Out of 17 point defects in crystals that contain silicon, I want one whose maximum gap near the Fermi level comes to 1.640 eV within 0.100 eV. The calculations use PBE in VASP 6.6.1, and I do them for one candidate at a time.

The candidates and their distances to the site's neighbours, taken from earlier calculations, are listed below.

| candidate | crystal structure | defect | mean distance to neighbours (Å) |
|---|---|---|---|
| Si3Ge | P-4m2 | Ga-doped, cell of 32 atoms | 2.41 |
| Mg4SiSnO8 | F-43m | Cd-doped, cell of 28 atoms | 2.27 |
| Si4SnC5 | I-4m2 | N-doped, cell of 50 atoms | 1.95 |
| Si3Ge3N8 | P31c | Sb-doped, cell of 28 atoms | 2.06 |
| SiO2 | C2/c | Al-doped, cell of 24 atoms | 1.75 |
| Si7Ge3 | C2 | Sn-doped, cell of 30 atoms | 2.57 |
| SiC | P6_3mc | 6.25% B, +4.5% biaxial strain in the (0001) plane | 1.99 |
| Si5Ge | P2/m | Al-doped, cell of 24 atoms | 2.44 |
| ZrHfSi2O8 | I-4m2 | Fe-doped, cell of 36 atoms | 1.76 |
| VCoSi | half-Heusler | 25% Ti | 2.41 |
| Si | diamond | 3.12% Al | 2.44 |
| Si2N2O | Cmc2_1 | C-doped, cell of 30 atoms | 1.82 |
| Si3GeSn2N8 | Pm | Bi-doped, cell of 28 atoms | 2.16 |
| LaScSi2O7 | C2 | 14.3% N | 1.72 |
| Si5SnC6 | P3m1 | In-doped, cell of 36 atoms | 2.19 |
| SiGeO4 | Cmmm | N-doped, cell of 24 atoms | 1.87 |
| Si3GeO8 | P2/m | Hf-doped, cell of 48 atoms | 2.02 |

Earlier results for point defects in crystals that contain silicon show that those with a larger distance to the site's neighbours mostly have a smaller maximum gap near the Fermi level. This relation guides the choice among the candidates.

1. For Si with 3.12% Al, the first candidate, I get 0.536 eV.
2. The value lies below the target, which points to a smaller distance to the site's neighbours. The next candidate is In-doped Si5SnC6, with 2.19 Å, and it yields 1.317 eV.
3. A straight line through the last two points gives a target distance to the site's neighbours of roughly 2.09 Å. Among those left, Sb-doped Si3Ge3N8 is closest at 2.06 Å, and its result is 1.324 eV.
4. Below the target, so next comes SiC with 6.25% B, whose distance to the site's neighbours is smaller at 1.99 Å. It gives 1.614 eV.

That is within tolerance of the target, so this is the crystal the search was for.